The workflow calculates the shear modulus of 12 crystals of three elements, one at a time. It stops when a result lies within 5.0 GPa of 138.6 GPa. The calculations use SevenNet-l3i5+D3(BJ) in SevenNet.

Each candidate has a volume per atom from earlier calculations. These values are collected in the following table.

| candidate | structure | volume per atom (Å³) |
|---|---|---|
| ScTaCl8 | P2 | 26.6 |
| LaYI6 | R3 | 42.6 |
| Si3SnO8 | Pmm2 | 9.0 |
| SiSbTe3 | R-3 | 30.7 |
| ScIn3O6 | R3 | 12.7 |
| Rb3Mo2Cl9 | P6_3/mmc | 27.2 |
| MgSn3O4 | Pmm2 | 17.5 |
| GaAlN2 | P3m1 | 10.9 |
| CdGeO3 | R-3c | 10.6 |
| SiGe3O8 | C2/m | 9.1 |
| TaNbN2 | Imm2 | 10.7 |
| AlNO4 | I-4 | 11.1 |

Among crystals of three elements, a larger volume per atom mostly goes with a lower shear modulus. The search uses this to choose the next candidate.

Candidate one is GaAlN2. It yields 103.9 GPa.

The target is higher than this result. The next choice is SiGe3O8, whose volume per atom is smaller, at 9.1 Å³. It gives 140.8 GPa.

This crystal meets the tolerance. The search among candidates is complete.